## Searching among lanthanum-doped crystals for a wanted change in volume per atom

I tried to identify which of 11 lanthanum-doped crystals has a change in volume per atom matching 1.408 % within 0.100 %. For this I ran r2SCAN calculations in VASP, one candidate at a time. Earlier calculations give the distance to the site's neighbours for every candidate. I list them below.

<table>
<tr><th>candidate</th><th>crystal structure</th><th>defect</th><th>mean distance to neighbours (Å)</th></tr>
<tr><td>SrPd2Ge2</td><td>I4/mmm</td><td>La-doped, cell of 25 atoms</td><td>3.41</td></tr>
<tr><td>TiPtGe</td><td>half-Heusler</td><td>La-doped, cell of 24 atoms</td><td>2.78</td></tr>
<tr><td>YAl2</td><td>cubic Laves</td><td>La-doped, cell of 24 atoms</td><td>3.33</td></tr>
<tr><td>SrC2</td><td>I4/mmm</td><td>La-doped, cell of 24 atoms</td><td>2.85</td></tr>
<tr><td>W</td><td>bcc</td><td>La-doped, cell of 32 atoms</td><td>2.80</td></tr>
<tr><td>YB2</td><td>P6/mmm</td><td>La-doped, cell of 24 atoms</td><td>2.80</td></tr>
<tr><td>ThB6</td><td>Pm-3m</td><td>La-doped, cell of 28 atoms</td><td>3.03</td></tr>
<tr><td>Y2TaNbO8</td><td>C2</td><td>La-doped, cell of 24 atoms</td><td>2.46</td></tr>
<tr><td>SrAg2Si2</td><td>I4/mmm</td><td>La-doped, cell of 25 atoms</td><td>3.35</td></tr>
<tr><td>YC2</td><td>I4/mmm</td><td>La-doped, cell of 24 atoms</td><td>2.72</td></tr>
<tr><td>YGa3</td><td>Cu3Au type</td><td>La-doped, cell of 32 atoms</td><td>3.07</td></tr>
</table>

For lanthanum-doped crystals, earlier results suggest that the change in volume per atom is mostly smaller when the distance to the site's neighbours is larger. I used this rule to pick candidates.

The search started with La-doped SrAg2Si2, whose change in volume per atom turned out to be -0.465 %.

To bring the result up, I went to La-doped YGa3, which has a smaller distance to the site's neighbours (3.07 Å). Its result was 1.892 %.

This was too high, so I chose a crystal with a larger distance to the site's neighbours next: La-doped YAl2, whose distance to the site's neighbours is 3.33 Å. It gave 1.396 %.

I took this crystal as the answer, having made three runs.